For MnPbO4 (Cmmm), the biaxial strain in the (001) plane is varied until the density comes to 7.48 g/cm³ within 0.02 g/cm³, with each run calculated by PBEsol in VASP 6.6.1. Runs are possible only at the following settings: -1.5, 0, +1.5 and +3 %.

The search begins at 0 %, which gives 7.79 g/cm³. Our value at this stage is too high, and stretching a crystal usually lowers its density. The next setting is therefore +3 %, with a result of 7.49 g/cm³. That is close enough to 7.48 g/cm³, and the search stops after two runs.